Which pressure gives Al2Fe4Co (R-3m) the lattice parameter a we want?

The task is to find the pressure at which Al2Fe4Co (R-3m) has a lattice parameter a of 3.922 Å, within 0.002 Å. I use PBEsol in VASP for the calculations. Runs are available at 0, 2, 4 and 6 GPa and at no other setting.

At 0 GPa, the first result is 3.962 Å. With the value too high, I look at what we know: pressure usually shortens the lattice parameters. This points me to 2 GPa, and that run gives 3.948 Å. By a straight line through the two most recent points, the target lies at about 5.7 GPa. At 6 GPa, the closest setting I can use, I get 3.922 Å. That is close enough to 3.922 Å, and the search ends.

Here are all of these runs in one table, in the order I carried them out.

\begin{tabular}{lr}
\hline
pressure (GPa) & a (Å) \\
\hline
0 & 3.962 \\
2 & 3.948 \\
6 & 3.922 \\
\hline
\end{tabular}